Target: a maximum zone-centre vibration frequency of 159.09 cm⁻¹ for CdCl2 (R-3m), within 3.00 cm⁻¹. Calculations with PBE+D3(BJ) in the unnamed plane-wave code search over share of Cl replaced by Br. Only the settings 0, 33.3, 50, 83.3 and 100 % are available for runs.

A first calculation at 50 % yields 206.73 cm⁻¹. Too high so far. With a single run the direction is unknown, so 33.3 % is tried next: 212.35 cm⁻¹. Wrong direction. The next run, at 100 % on the other side, gives 158.62 cm⁻¹. The result lies within tolerance, and the search is complete after three runs. Between runs, interpolation places exactly 159.09 cm⁻¹ near 99.5 %.